At which share of S replaced by Se does the formation energy of VReS4 (single layer) reach -0.5837 eV/atom, within 0.0100 eV/atom? This question is answered by calculations with PBE in GPAW 26.7.0. Each run must use one of the following settings: 0, 25, 50, 75 and 100 %.

At 0 %, the calculation yields -0.8099 eV/atom. An extreme setting was tried first. Its result falls short of the target, which leaves settings on one side only. Next: 25 %, with -0.7519 eV/atom. According to a straight line through the last two points, the target lies at roughly 98 %. At 100 %, the nearest available setting, the value is -0.5861 eV/atom. With this value the target of -0.5837 eV/atom is met within the tolerance, and the search is finished.